## Screening crystals of space group Cm by band gap

The question is which of 10 crystals of space group Cm reaches a band gap of 5.25 eV, within 0.10 eV. I compute the candidates one by one with PBE0 in VASP 6.6.1. The crystal structures had been relaxed with PBEsol before these calculations.

The mean atomic mass of each candidate is already known and is listed below.

```
candidate    mean atomic mass (u)
AlGaIn6N8                      56
HfSiN2O                        50
Si5Ge2Sn                       51
Sc2Sn2Te4Se                   102
In6SbAsP4                      84
Al5GaP3N3                      28
Ga5Sb2As3                      82
ScAlInN3                       38
Li4VInO6                       24
BaSr3Sn2O8                     55
```

Earlier results for crystals of space group Cm show that those with a higher mean atomic mass mostly have a smaller band gap. I used this to choose among the candidates. My first calculation is for Sc2Sn2Te4Se and gives 1.60 eV. The last result falls short, so I turn to HfSiN2O, whose mean atomic mass of 50 u is lower. This gives 5.20 eV. With this result, the search is complete. This is the crystal I was after.